# Screening crystals of space group P2/m by band gap

I look among 9 crystals of space group P2/m for one with a band gap of 1.3 eV within 0.1 eV, calculating each candidate in turn with HSE06 in VASP 6.6.1. I used structures that had been relaxed beforehand with r2SCAN. The mean atomic mass of each candidate is already known and is listed below.

| candidate | mean atomic mass (u) |
|---|---|
| ScAl2InN4 | 33.7 |
| ZrHfRu2N4 | 66.0 |
| ScAlIn2N4 | 44.7 |
| Al7Ni5Pt2 | 62.3 |
| Cu5Ag3 | 80.2 |
| ZrHf3S8 | 73.6 |
| YScAl2N4 | 30.5 |
| YSc4GaN6 | 35.2 |
| ZrPdTe2S2 | 86.2 |

In earlier results for crystals of space group P2/m, the band gap mostly falls as the mean atomic mass rises, so a higher mean atomic mass points to a smaller band gap. I picked candidates on that basis. ScAl2InN4 comes first, and its band gap is 3.1 eV. Too high, so next comes ZrHfRu2N4 with a higher mean atomic mass of 66.0 u, giving 1.6 eV. A straight line through the last two results puts the target at a mean atomic mass of about 72.5 u. Of the remaining candidates, ZrHf3S8 comes nearest (73.6 u), and it gives 1.3 eV. This crystal meets the target of 1.3 eV, which ends the search.